**Adjustment of the bulk modulus of MgO (rock salt) by variation of the share of Mg replaced by Cd**

This page records a search for the share of Mg replaced by Cd that gives MgO (rock salt) a bulk modulus of 126.63 GPa, within 1.00 GPa. All runs were made with MACE-MPA-0 in MACE. Only the settings 0, 25, 50, 75 and 100 % can be used for the runs.

First, 50 % is tried. This gives 137.49 GPa.
Too high a value is found, but one run does not show the direction. A second run at 25 % gives 141.05 GPa.
Since the last step was in the wrong direction, the next run is made at 75 %, where 126.88 GPa is found.
The target of 126.63 GPa is reached within the tolerance. No further settings were tried.

For reference, all runs are collected below in the order in which they were made.

```json
[
  {"share replaced (%)": 50, "bulk modulus (GPa)": 137.49},
  {"share replaced (%)": 25, "bulk modulus (GPa)": 141.05},
  {"share replaced (%)": 75, "bulk modulus (GPa)": 126.88}
]
```